### Matching a target formation energy within a set of crystals that contain vanadium

The task is to find, among 9 crystals that contain vanadium, a crystal with a formation energy of -0.328 eV/atom, within 0.020 eV/atom. Each candidate is calculated in turn with MACE-MPA-0 in MACE.

The table below lists the mean nearest-neighbour distance for every candidate, taken from earlier calculations.

```
candidate         mean nearest-neighbour distance (Å)
VSiGe (F222)                                    2.527
V3Pt (Pm-3n)                                    2.474
Ta4VCr2N7 (C2/m)                                2.087
VPd3 (I4/mmm)                                   2.755
V3Si (Pm-3n)                                    2.401
TiNbVN3 (C2/m)                                  2.070
TaVCN (Cm)                                      2.138
V3Mn3Si2 (Pm)                                   2.444
HfVSi4 (Amm2)                                   2.502
```

We let earlier results for crystals that contain vanadium guide the choice. In those, the ones with a larger mean nearest-neighbour distance mostly have a higher formation energy.

We start with V3Mn3Si2, whose formation energy comes out as -0.436 eV/atom. With the result below the target, the next choice is VSiGe, which has a larger mean nearest-neighbour distance of 2.527 Å. Its result is -0.287 eV/atom. From a straight line through the last two points, the target should sit at a mean nearest-neighbour distance of about 2.504 Å. HfVSi4, at 2.502 Å, is the closest one left and gives -0.404 eV/atom. After three runs, the search ends without a match. Judging by the results so far and the rule that guided the search, the crystal we want should have a mean nearest-neighbour distance between 2.502 Å and 2.527 Å, but none of the untried candidates falls in that range. The closest result came from VSiGe, at -0.287 eV/atom.